For CdCuAgSiTe4 (I-4), the mean nearest-neighbour distance should come to 2.6099 Å, within 0.0006 Å. Calculations with PBEsol in VASP determine the biaxial strain in the (001) plane needed. Calculations are available only at the following settings: -0.8, 0, +0.8 and +1.6 %.

Starting at 0 %, the run gives 2.6013 Å.

So far the result is too low. It is known that stretching a crystal usually moves its atoms apart. The search therefore continues with +1.6 % and obtains 2.6098 Å. That falls within the tolerance, which ends the search. It took two runs in total.